The search is for a crystal among 14 films with (100) faces whose ionisation energy is 4.999 eV within 0.090 eV. Calculations with PBE+D3 in SIESTA are done for one candidate at a time. The structures used were not relaxed with the present method but had been relaxed earlier with PBEsol. Values of band gap known from earlier calculations are listed below for each candidate:

```
candidate         crystal structure    film  band gap (eV)
Zn5Te4Se(100)                  Imm2   8.5 Å            2.2
Al2O3(100)                     C2/m  11.5 Å            4.4
Mg2SiSnN4(100)                  I-4   9.4 Å            0.2
Al2Ga2InP5(100)                Imm2   7.8 Å            1.1
MgHg4S5(100)                  I-4m2   8.3 Å            1.3
CsPbBr3(100)                 I4/mcm  12.2 Å            2.3
SnSiO4(100)                 P-42_1m   8.9 Å            1.8
AlGa2P3(100)                  I-4m2   7.7 Å            1.3
Cd2HgF6(100)                   Immm   7.7 Å            2.4
In5Sb2P3(100)                 I-4m2   4.3 Å            1.1
BaSrBi(100)                    Imm2   5.1 Å            0.2
Al3Ga2As3P2(100)               Imm2   4.0 Å            1.9
CdO(100)                   P4_2/mnm   9.2 Å            0.5
GaAlN2(100)                  Pmn2_1   9.4 Å            2.5
```

The choice was guided by a trend seen in earlier results for films with (100) faces: a larger band gap mostly comes with a higher ionisation energy.

1. Starting with Cd2HgF6(100), a value of 6.956 eV is found.
2. As the result is above the target, Al2Ga2InP5(100) was chosen next for its smaller band gap (1.1 eV). This gives 5.226 eV.
3. Too high a value is obtained, so the search moves to a smaller band gap. CdO(100), at 0.5 eV, gives 5.533 eV.
4. For CdO(100), the result went the wrong way despite its band gap. Other factors besides band gap clearly play a part, so further candidates are calculated. As the result is above the target, Mg2SiSnN4(100) was chosen next for its smaller band gap (0.2 eV). This gives 4.959 eV.

The search therefore stops here, since this is the crystal that was sought.